At which biaxial strain in the (001) plane does the c-axis product of resistivity and mean free path of IrO2 (rutile) come to 16.72 ×10⁻¹⁶ Ω m², within 0.10 ×10⁻¹⁶ Ω m²? Calculations with PBEsol, run in the unnamed plane-wave code, are used to answer this. Only the settings -2.4, -1.2, 0, +1.2 and +2.4 % can be used for runs.

At +1.2 %, the first result is 15.91 ×10⁻¹⁶ Ω m².

The value is too low, and the direction to go is not yet clear. A second run at 0 % gives 15.15 ×10⁻¹⁶ Ω m².

A straight line through the last two runs reaches the target at about +2.5 %. The nearest available setting, +2.4 %, gives 16.66 ×10⁻¹⁶ Ω m².

The target is reached within the tolerance, and the search is stopped.